# Reaching a target density in BC2N (P222_1) by varying the biaxial strain in the (010) plane

The task is to find the biaxial strain in the (010) plane that brings the density of BC2N (P222_1) to 3.512 g/cm³, within 0.007 g/cm³. Each run is a PET-MAD-S 1.6 calculation in UPET. Runs are available only at -2.4, -1.6, -0.8 and 0 %.

First run: at −1.6 %, the result is 3.558 g/cm³.

At this point the value is too high. A known fact helps here: stretching a crystal usually lowers its density. It points the search toward −0.8 %. The value for −0.8 % is 3.510 g/cm³.

This meets the target within the tolerance. The search took two runs.

Exactly 3.512 g/cm³ would correspond to about −0.833 %, interpolated between the runs.